# Finding the biaxial strain in the (001) plane that gives Zn2Be2Te3S (Cm) the wanted mean nearest-neighbour distance

The question here is at which biaxial strain in the (001) plane the mean nearest-neighbour distance of Zn2Be2Te3S (Cm) reaches 2.3576 Å, within 0.0020 Å. We answer it with AM05 calculations in SIESTA. The available settings are 0, +1, +2 and +3 %, and no others can be run.

The first result, at 0 %, is 2.3382 Å. Given that stretching a crystal usually moves its atoms apart, and with the last value too low, the search moves on to +1 %. That run gives 2.3483 Å. A linear estimate based on the last two runs lands at about +1.9 %. The run at the nearest setting, +2 %, gives 2.3589 Å. This falls inside the tolerance, so the search is finished.